## Locating the pressure at which Tl6SiGeF14 (Cmmm) reaches a set lattice parameter a

We search for the pressure that brings the lattice parameter a of Tl6SiGeF14 (Cmmm) to 10.981 Å, allowing 0.030 Å, using r2SCAN in VASP. The setting can take the values 0, 1.5, 3, 4.5 and 6 GPa, and runs at intermediate settings are not possible.

We start at 6 GPa and obtain 10.657 Å. The current result is too low, and pressure usually shortens the lattice parameters. The search accordingly continues with 4.5 GPa and obtains 10.747 Å. Drawing a straight line through the last two points gives about 0.6 GPa. The nearest setting we can use, 0 GPa, yields 11.157 Å. A straight line through the last two runs reaches the target at about 1.9 GPa. The nearest available setting is 1.5 GPa, which gives 10.983 Å. That meets the target of 10.981 Å within the tolerance. The search ends after four runs.

All runs so far are collected below in the order they were carried out.

| pressure (GPa) | a (Å) |
|---|---|
| 6 | 10.657 |
| 4.5 | 10.747 |
| 0 | 11.157 |
| 1.5 | 10.983 |